Calculations with LDA in VASP 6.6.1 are used to search 10 crystals that contain sulfur for a Grüneisen parameter of 1.33, within 0.01. One candidate is calculated at a time. The candidates and their shear modulus, as obtained in earlier calculations, are listed in the table below.

| candidate | shear modulus (GPa) |
|---|---|
| CdZnS2 (P-4m2) | 26 |
| BaS (rock salt) | 27 |
| NaYS2 (R-3m) | 35 |
| SrS (rock salt) | 37 |
| MgS (rock salt) | 58 |
| Na2S (antifluorite) | 20 |
| Li2S (antifluorite) | 36 |
| K4SeS (P4/mmm) | 10 |
| K2S (antifluorite) | 11 |
| Ba2SeS (P4/mmm) | 26 |

Within crystals that contain sulfur, earlier results show a larger Grüneisen parameter for most of those with a higher shear modulus. This serves as a guide in choosing among the candidates.

The first candidate is K2S, whose Grüneisen parameter comes out as 1.26. With the result too low, a candidate with a higher shear modulus is selected, namely Na2S at 20 GPa. It yields 1.33. This is the crystal in question, and no further candidates are examined.